Task: find the thickness of a film with (10-10) faces that gave CdSe (wurtzite) a minimum direct gap of 2.12 eV, to within 0.02 eV. The calculations were done with HSE06@PBE in GPAW. Before these calculations, the crystal structures had been relaxed with PBEsol. Runs could be carried out only at 7.4, 11.2, 14.9 and 18.6 Å, so the search was restricted to these settings.

The search started with a run at 18.6 Å, which gave 1.74 eV.

With the first run at the end of the available range and its result too low, every remaining candidate lay on one side. We took 14.9 Å next and obtained 1.82 eV.

The direction was right, though the step was too small. A run at 11.2 Å, further along, gave 1.94 eV.

The last step went the right way but not far enough, so the next run was made further on, at 7.4 Å. It gave 2.13 eV.

At 7.4 Å, the value of 2.13 eV met the target, and four runs had been needed in all.